# The volume per atom of CsCl (CsCl type) as a function of pressure

We ask at which pressure the volume per atom of CsCl (CsCl type) reaches 33.5 Å³, within 0.1 Å³, and answer with PBEsol calculations in Quantum ESPRESSO. Runs are available at 0, 0.5, 1, 1.5 and 2 GPa and at no other setting.

A first calculation at 2 GPa gives 30.8 Å³.

The value so far is too low. Since pressure lowers the volume per atom, the search moves to 1 GPa, which gives 32.0 Å³.

Drawing a straight line through the last two results places the target near -0.25 GPa. We take 0 GPa, the nearest setting we can use, and obtain 33.5 Å³.

The result lies within the tolerance, which ends the search after three runs.

The table that follows summarizes the runs above, ordered as we make them.

| pressure (GPa) | volume per atom (Å³) |
|---|---|
| 2 | 30.8 |
| 1 | 32.0 |
| 0 | 33.5 |